Among 10 crystals of space group R3m, one was sought whose volume per atom came to 16.204 Å³, to within 0.300 Å³. The candidates were calculated one by one with LDA, using CP2K. The values of the mean atomic mass, known in advance for each candidate, are collected below.

| candidate | mean atomic mass (u) |
|---|---|
| Al4Sb2AsP | 57.17 |
| Ga3In2As5 | 81.34 |
| GeTe | 100.11 |
| YAsTeSe | 92.60 |
| YSbTeSe | 104.31 |
| GaTe | 98.66 |
| Mg2ZnCd2Te5 | 97.68 |
| YBiTeSe | 126.11 |
| GaBSb2 | 81.01 |
| Ga3In2As2N3 | 63.07 |

In choosing among the candidates, use was made of earlier results for crystals of space group R3m: those with a higher mean atomic mass had mostly shown a larger volume per atom.

The first crystal calculated was YAsTeSe. Its volume per atom came out at 25.838 Å³. The value lay above the target. The next candidate therefore had a lower mean atomic mass: Ga3In2As2N3, with 63.07 u, which gave 16.308 Å³. With this, the crystal in question had been found, and the search concluded.